Objective: a band gap of 0.596 eV ± 0.020 eV among 10 crystals of space group Pm. Method: LDA in PySCF, one candidate per run. Prior to these calculations, all structures had been relaxed with rVV10.

Values of mean atomic mass, available for all candidates, are given in the following table.

| candidate | mean atomic mass (u) |
|---|---|
| Ge2SnPbSe2S2 | 87 |
| Ge4Se3S | 70 |
| Ge2SnPbS4 | 75 |
| Ge2SnPbSe4 | 98 |
| Sn4TeSeS2 | 93 |
| Sn4Se3S | 93 |
| Ge4TeSeS2 | 70 |
| Pb4TeSeS2 | 137 |
| Ge3SnTeSe3 | 88 |
| Zn3SnTeSe3 | 85 |

Among crystals of space group Pm, a higher mean atomic mass has mostly gone with a smaller band gap in earlier results, and the search uses this to choose the next candidate.

The search begins with Ge2SnPbSe4, for which the result is 0.568 eV.

The result is too low. Sn4Se3S, with a lower mean atomic mass (93 u), follows and gives 0.605 eV.

That matches the target of 0.596 eV, so this crystal is the one sought. The search is complete after two runs.